Problem: for GaIn3 (Cmmm), which pressure brings the density to 7.569 g/cm³ within 0.030 g/cm³? Each trial is an LDA calculation in SIESTA. Only the settings 0, 1, 2, 3 and 4 GPa can be used for runs.

Start at 4 GPa: the result is 7.969 g/cm³. With the value too high and given that pressure raises the density, the search moves to 2 GPa. Result: 7.722 g/cm³. Drawing a straight line through the last two points puts the target near 0.8 GPa. We run the nearest setting, 1 GPa, and get 7.583 g/cm³. This lies within the tolerance, so the search ends after three runs.